For Ca2CuBr2O2 (single layer), the work function depends on the biaxial strain in its plane. The aim is a work function of 5.70 eV, within 0.01 eV. We calculate it with r2SCAN in the unnamed plane-wave code. Runs are possible at 0, +0.8, +1.6 and +2.4 %, and at no other setting.

The first run, at 0 %, gives 5.57 eV.

The value from the first run is too low. That run used the outermost setting, so nothing lies further in that direction. We therefore turn to +1.6 %, and obtain 5.66 eV.

A straight line through the last two runs reaches the target at about +2.31 %. The nearest available setting is +2.4 %. It gives 5.70 eV.

The result is close enough to 5.70 eV. The search is complete after three runs.